# Tuning the volume per atom of Ti4CN3 (Pm-3m) through the pressure

The volume per atom of Ti4CN3 (Pm-3m) depends on the pressure. We look for the pressure that gives 9.275 Å³, within 0.010 Å³. For this we run PBEsol calculations in the unnamed code. Only a fixed set of settings is available. These are 0, 2.5, 5, 7.5 and 10 GPa.

At 0 GPa, the first run gives 9.425 Å³. The result so far is too high. We know that pressure lowers the volume per atom. So the next run uses 5 GPa. It gives 9.271 Å³. This value is close enough to the target. No further runs are needed. By interpolation between the runs, the value 9.275 Å³ lies at about 4.87 GPa.